Searching crystals that contain fluorine for a chosen minimum direct gap

Which of 11 crystals that contain fluorine has a minimum direct gap of 3.154 eV, within 0.200 eV? We calculate the minimum direct gap with PBE0@PBE in GPAW, one candidate at a time. The structures used here come from an earlier relaxation with PBE, not with the method of the present calculations.

Here are the candidates with their mean atomic mass, which is known in advance.

| candidate | structure | mean atomic mass (u) |
|---|---|---|
| SnF2 | P4_12_12 | 52.2 |
| Pt3PO4F3 | R3 | 67.0 |
| Cs2NaYF6 | Fm-3m | 49.2 |
| SrF2 | fluorite | 41.9 |
| Cs2NaBiF6 | Fm-3m | 61.2 |
| Ca2PbF6 | P-3m1 | 44.6 |
| NaInF4 | R-3m | 35.6 |
| BaBPF10 | P-62m | 28.4 |
| AlF3 | R-3c | 21.0 |
| CaCdF4 | Pmmn | 38.1 |
| Cs2NaLaF6 | Fm-3m | 54.2 |

Earlier results for crystals that contain fluorine show that those with a higher mean atomic mass mostly have a smaller minimum direct gap. We use this to guide the choice of the next candidate.

1. We begin with BaBPF10. Its minimum direct gap comes out as 10.431 eV.
2. That is too high. Moving to a higher mean atomic mass, we take Pt3PO4F3, whose mean atomic mass is 67.0 u. Its result is 3.049 eV.

Since this is close enough to 3.154 eV, we have found the crystal and stop here after two runs.